The task is to find the pressure at which HfSiO4 (P-42_1m) has a mean nearest-neighbour distance of 1.822 Å, within 0.001 Å. The runs use r2SCAN in VASP. The setting must be one of 0, 2.5, 5 and 10 GPa, as no other runs are possible.

Run one is made at 2.5 GPa and gives 1.826 Å. So far the result is too high, and pressure usually brings the atoms closer together. This points to 10 GPa as the next setting. It gives 1.813 Å. From the last two runs, a linear estimate gives about 4.8 GPa. Of the settings available, 5 GPa is nearest: 1.822 Å. Since this lies within the tolerance of the target value, no further runs are needed.